The search covers 12 films that contain gallium, with an electron affinity of 3.93 eV, within 0.05 eV, as the aim. One candidate at a time is calculated with PBE0@PBE in GPAW. Before these calculations, the structures were relaxed with PBEsol.

Earlier calculations supply the band gap of the candidates, which the table below collects.

```
candidate,crystal structure,film,band gap (eV)
GaAgSe2(110),I-42d,4.2 Å,3.922
Ga5SbAs2P2(010),Cm,4.0 Å,2.924
Ga2AsP(11-20),R3m,7.8 Å,2.377
Ga2Se3(010),Cc,17.5 Å,2.881
AlGa2As3(010),Imm2,18.1 Å,2.178
AlGaO3(10-11),R-3,8.1 Å,5.345
GaIn2N3(110),–,"11 Å, Ga at the surface",1.457
Li3Al2GaO6(100),C2/m,13.0 Å,4.906
Al3GaO6(11-20),R-3,9.7 Å,5.688
AlGaIn3As5(010),Cm,6.3 Å,1.505
Al2GaIn3N6(010),Cm,14.9 Å,2.423
GaAlN2(100),P-4m2,7.9 Å,3.841
```

In films that contain gallium, as earlier results show, the electron affinity mostly falls as the band gap rises, being smaller where the band gap is larger, and the choice follows this.

1. Starting with AlGaO3(10-11), the result is 3.67 eV.
2. This result is too low, so a crystal with a smaller band gap is taken next: Li3Al2GaO6(100), with a band gap of 4.906 eV. It gives 1.82 eV.
3. The rule of thumb fails for Li3Al2GaO6(100), whose result moved away from the target, so more than the band gap is at work. The search goes on. Since the result is too low, GaIn2N3(110) is taken next, with its smaller band gap of 1.457 eV. It gives 5.15 eV.
4. A straight line through the two latest results suggests a band gap near 2.721 eV. The remaining crystal closest to it is Ga2Se3(010) (2.881 eV), with a result of 3.42 eV.
5. A straight line through the last two results puts the target at a band gap of about 2.461 eV. Of the crystals left, Al2GaIn3N6(010) comes nearest, at 2.423 eV, and gives 3.93 eV.

This crystal is therefore the one sought, found after five runs.